**Screening molybdenum-doped crystals that contain ruthenium for a target change in volume per atom**

Goal: find one of 8 molybdenum-doped crystals that contain ruthenium with a change in volume per atom of -0.407 %, within 0.050 %. Candidates are calculated one by one with PBEsol in the unnamed code.

Below is the distance to the site's neighbours for each candidate. These values come from earlier calculations.

| candidate | crystal structure | defect | mean distance to neighbours (Å) |
|---|---|---|---|
| TiNbAl2Ru4 | R-3m | Mo-doped, cell of 32 atoms | 2.603 |
| ZrRuAs | P-62m | Mo-doped, cell of 27 atoms | 2.998 |
| TiRu | CsCl type | Mo-doped, cell of 32 atoms | 2.642 |
| Ti4NbRu5 | P4/m | Mo-doped, cell of 30 atoms | 2.683 |
| Nb3Ru | P4/mmm | Mo-doped, cell of 32 atoms | 2.744 |
| VRu | CsCl type | Mo-doped, cell of 32 atoms | 2.718 |
| Ta2RuW | P4/mmm | Mo-doped, cell of 32 atoms | 2.738 |
| RuO2 | P4_2/mnm | Mo-doped, cell of 24 atoms | 1.947 |

Earlier results for molybdenum-doped crystals that contain ruthenium show that those with a larger distance to the site's neighbours mostly have a smaller change in volume per atom. This guides the choice.

The first candidate is Mo-doped Ta2RuW. Its change in volume per atom comes out as -0.348 %. The result is above the target. Next is Mo-doped Nb3Ru, whose distance to the site's neighbours is larger, at 2.744 Å. It gives -0.379 %. This crystal is the match. The search took two runs.